Finding the thickness of a hydrogen-capped film with (10-10) faces that gives SiC (wurtzite) the wanted band gap

Task: find the thickness of a hydrogen-capped film with (10-10) faces at which the band gap of SiC (wurtzite) reaches 4.198 eV, within 0.050 eV. Each trial is a PBE0@PBE calculation in GPAW 26.7.0. Before these calculations, the structures had been relaxed with another method, PBEsol. Runs can only be set up at the following settings: 5.3, 8, 10.7 and 13.3 Å.

A first calculation at 8 Å yields 4.614 eV. This is too high, and a single run does not show which way to go, so a second run is made at 10.7 Å. It gives 4.359 eV. Since the last step did not go far enough, we continue to 13.3 Å and get 4.213 eV. Since this is within the tolerance, no further runs are needed. In total the search took three runs.